Target minimum direct gap among crystals that contain oxygen

Target: a minimum direct gap of 2.18 eV within 0.10 eV, among 12 crystals that contain oxygen. Each candidate is calculated in turn with LDA in VASP.

For each candidate, the formation energy from earlier calculations is as follows.

| candidate | formation energy (eV/atom) |
|---|---|
| ScAlO3 (cubic perovskite) | -3.31 |
| MgHfAl2O6 (R32) | -3.42 |
| TaSn2BiO6 (I4/m) | -1.93 |
| Lu2AlGaO6 (R3) | -3.38 |
| Ba2TiPbO6 (Amm2) | -2.77 |
| Si2SnPbO8 (Pmmm) | -2.22 |
| Ca2CdO3 (P-3m1) | -2.72 |
| MgO (P6_3/mmc) | -3.05 |
| SiGe2SnO8 (C2/m) | -2.30 |
| Ba3NbGa3Si2O14 (P321) | -2.99 |
| HfSi3O8 (R3m) | -3.18 |
| CsCaHfNbO6 (F-43m) | -3.20 |

For crystals that contain oxygen, earlier results link a higher formation energy mostly to a smaller minimum direct gap. The search uses this to choose candidates.

The search starts with MgHfAl2O6, whose minimum direct gap comes out as 3.86 eV. Since the value is too high, the search moves to a higher formation energy: Ca2CdO3 (-2.72 eV/atom), giving 2.88 eV. By a straight line through the last two results, the target lies at a formation energy of about -2.22 eV/atom. Si2SnPbO8 (-2.22 eV/atom) is nearest and yields 1.05 eV. Too low, hence a lower formation energy. SiGe2SnO8, at -2.30 eV/atom, gives 2.20 eV. The value falls inside the tolerance, so the search stops with this crystal.